## Solution: the pressure needed for a given mean nearest-neighbour distance of PtSe2 (CdI2 type)

We look for the pressure that brings the mean nearest-neighbour distance of PtSe2 (CdI2 type) to 2.518 Å, allowing a deviation of 0.001 Å. Each run uses PBE+D3(BJ) in GPAW. Only the settings 0, 0.5, 1, 1.5 and 2 GPa are available for the runs, so the answer has to be one of these.

The first run, at 0 GPa, gives 2.527 Å. The value so far is too high. Since pressure usually brings the atoms closer together, the next setting to try is 1 GPa, which gives 2.522 Å.

A straight line through the last two runs reaches the target at about 1.80 GPa. The nearest available setting is 2 GPa, which gives 2.518 Å. This meets the target of 2.518 Å within the tolerance, and the search ends.